At which pressure does the density of B2PN (Pmm2) reach 2.24 g/cm³, within 0.01 g/cm³? This is answered by calculations with rev-vdW-DF2 in Quantum ESPRESSO. The admissible settings are 0, 0.5, 1 and 1.5 GPa, and no values between them are computed.

Starting at 0 GPa, the calculation gives 2.21 g/cm³.

The value so far is too low. Since pressure raises the density, the next setting is 0.5 GPa, which gives 2.25 g/cm³.

This is within the tolerance, so the search ends.

By interpolation between the runs, the exact target of 2.24 g/cm³ would lie at about 0.375 GPa.